To find a crystal with an ionisation energy of 4.845 eV (tolerance 0.080 eV) among 10 films with (11-20) faces, we calculated candidates individually with HSE06 in VASP. Structural relaxation had been carried out beforehand with PBEsol.

As a starting point, the following table gives the band gap of each candidate from earlier calculations.

```
candidate            crystal structure                     film  band gap (eV)
MgCdSeS(11-20)                     R3m                    4.2 Å          3.605
AlInAs2(11-20)                     R3m                    6.2 Å          0.915
GaBP2(11-20)                      P3m1                    7.0 Å          1.634
ScAlN2(11-20)                     P3m1                    8.3 Å          3.133
MgZn2CdS4(11-20)                  P3m1                    9.8 Å          3.574
InAlSb2(11-20)                     R3m                    4.5 Å          1.889
AlGaInSb3(11-20)                  P3m1                    6.6 Å          0.554
ZnCdTeSe(11-20)                    R3m                    6.4 Å          2.469
Mg5Si5Bi2As8(11-20)                  –  10 Å, Bi at the surface          0.729
Ge2Pb3Te5(11-20)                     –  11 Å, Ge at the surface          0.368
```

For films with (11-20) faces, earlier results indicate that the ionisation energy is mostly higher where the band gap is larger. This served as a guide in the search.

The first candidate, ScAlN2(11-20), gives an ionisation energy of 4.935 eV.

Next, ZnCdTeSe(11-20) was chosen for its smaller band gap of 2.469 eV, since the previous value was too high. It yields 5.942 eV.

For ZnCdTeSe(11-20), the value departs from the target despite the rule of thumb, showing that the band gap is not all that matters. We proceeded with the search. Being too high, the value calls for a smaller band gap. For AlGaInSb3(11-20), with 0.554 eV, the result is 5.098 eV.

With the value above the target, we turned to Ge2Pb3Te5(11-20), whose band gap is smaller at 0.368 eV, giving 4.794 eV.

The search among crystals stopped here, with the sought crystal identified after four runs.